# Search for a target volume per atom among crystals that contain bismuth

Which of 11 crystals that contain bismuth has a volume per atom of 16.77 Å³, within 0.60 Å³? The volume per atom is calculated with SevenNet-0 in SevenNet, one candidate at a time. The known mean atomic mass of the candidates is as follows.

```
candidate   structure  mean atomic mass (u)
KTi2BiO6        Fm-3m                    44
Sr3Bi4           Fdd2                   157
Zr3Mo3Bi2         R32                   122
Au2Bi        P6_3/mmc                   201
LiNbBi2O6          Pm                    61
Al2InBi2As         Cm                   110
CuBiSeO        P4/nmm                    92
KBiS2          P4/mmm                    78
LuPtBi       P4_2/mmc                   193
NaPb2BiO6        P4mm                    74
KBiO3            R-3c                    59
```

Earlier results for crystals that contain bismuth show that those with a higher mean atomic mass mostly have a larger volume per atom. This trend guides the choice of candidates. A first calculation for Sr3Bi4 gives 37.03 Å³. The result exceeds the target. The next candidate therefore has a lower mean atomic mass: KTi2BiO6 (44 u), which gives 12.07 Å³. From a straight line through the two latest results, the target corresponds to a mean atomic mass of roughly 65 u. Among the remaining crystals, LiNbBi2O6 (61 u) is closest. Its result is 17.02 Å³. This crystal meets the target of 16.77 Å³ within the tolerance, and the search stops.